The question is at which share of Sn replaced by Sb the lattice parameter b of Si3GeSn4 (Pm) reaches 4.1818 Å, within 0.0020 Å. We answer it with SevenNet-l3i5 calculations in SevenNet. For this question, the choice is limited to 0, 6.25, 12.5 and 25 %, since those are the only settings at which runs are possible.

Starting at 0 %, we obtain 4.1982 Å.

Starting from an extreme setting, the first result was too high. Settings on that side are exhausted by definition, so we move inward to 12.5 %. The result there is 4.1773 Å.

The target lies between the results at 0 % and 12.5 %, so the next run is at 6.25 %, between the two. It gives 4.1885 Å.

Between the neighbouring settings 6.25 % and 12.5 % the result passes through the target of 4.1818 Å, but neither setting lands inside the tolerance. The best available is 12.5 %, giving 4.1773 Å. A straight-line estimate places the crossing near 10.0 %.